The aim is to find the biaxial strain in the (001) plane at which C (diamond) has a density of 3.42 g/cm³, to within 0.01 g/cm³. Each run uses PBE in CP2K 2026.2. Calculations are available only at -2, -1, 0, +1 and +2 %.

Run one is made at 0 % and gives 3.49 g/cm³.

So far the result is too high. It is known that stretching a crystal usually lowers its density. The search therefore moves to +2 %, which gives 3.37 g/cm³.

By a linear estimate from the two most recent runs, the target lies at about +1.2 %. At +1 %, the nearest available setting, the result is 3.42 g/cm³.

This meets the tolerance. The search is complete.